At which share of Zr replaced by Hf does the volume per atom of ZrO2 (P2_1/c) reach 11.56 Å³, within 0.03 Å³? Calculations with MACE-MPA-0+D3(BJ) in MACE 0.3.16 answer the question. Calculations are available only at 0, 25, 50, 75 and 100 %.

The search begins at 0 %, which gives 12.08 Å³. The search began at the end of the range of settings, where the result came out too high. This leaves settings on one side only. With 50 % the calculation gives 11.82 Å³.

A straight line through the last two runs reaches the target at about 100 %. The nearest available setting is 100 %, which gives 11.57 Å³. The target is reached within the tolerance, and the search finishes here.